Screening crystals of space group I-4m2 for a target minimum optical phonon frequency

The goal is a minimum optical phonon frequency of 63.4 cm⁻¹, with a tolerance of 3.0 cm⁻¹. We go through 12 crystals of space group I-4m2 one at a time and calculate the minimum optical phonon frequency with PET-MAD-S 1.6 in UPET 0.3.1. Earlier calculations provide the following values of the bulk modulus for the candidates.

| candidate | bulk modulus (GPa) |
|---|---|
| Al3As2P | 71 |
| MgHg4Te3Se2 | 42 |
| Cd5TeSe4 | 45 |
| Cd2HgSeS2 | 54 |
| Al2InSb2As | 53 |
| ZnHg2Te3 | 42 |
| Al3Sb2As | 55 |
| GaIn2As2P | 60 |
| Zn3Te2Se | 50 |
| Al2GaAsN2 | 139 |
| AlIn2SbP2 | 61 |
| LiLaGa3 | 63 |

The search draws on earlier results for crystals of space group I-4m2, which show that a higher bulk modulus mostly comes with a higher minimum optical phonon frequency.

The first candidate is MgHg4Te3Se2, with a minimum optical phonon frequency of 17.9 cm⁻¹.

This is too low, so the next candidate has a higher bulk modulus: Al3As2P, at 71 GPa. It gives 97.3 cm⁻¹.

The last two results suggest, by a linear estimate, a bulk modulus of about 59 GPa, so the next candidate is GaIn2As2P (60 GPa). Its result is 62.6 cm⁻¹.

That identifies the crystal in question, which ends the search after three runs.